**Dependence of the volume per atom of ZnSe (wurtzite) on the biaxial strain in the (0001) plane**

The aim is to find the biaxial strain in the (0001) plane at which the volume per atom of ZnSe (wurtzite) reaches 23.44 Å³, within 0.05 Å³. Calculations with PET-MAD-S 1.6 in UPET are used to answer this. Calculations are available only at the settings -1, 0, +1 and +2 %.

Starting at 0 %, the calculation produces 22.78 Å³. It is established that stretching a crystal usually gives it more volume. Since the value so far is too low, the search moved to +2 %, where the calculation gave 23.44 Å³. The result falls within the tolerance, which ends the search after two runs.